## Finding the strain along [100] under uniaxial stress that gives ZrH2 (I4/mmm) its target mean nearest-neighbour distance

Task for ZrH2 (I4/mmm): tune the strain along [100] under uniaxial stress until the mean nearest-neighbour distance hits 2.0565 Å, within 0.0010 Å. All runs use PBEsol in the unnamed plane-wave code. We can run the calculations only at -3.6, -2.4, -1.2 and 0 %.

We start at -2.4 % and get 2.0502 Å. The value so far is too low. Since stretching a crystal usually moves its atoms apart, the next run moves to -1.2 %, which gives 2.0569 Å. That lies close enough to 2.0565 Å, and the search ends after two runs.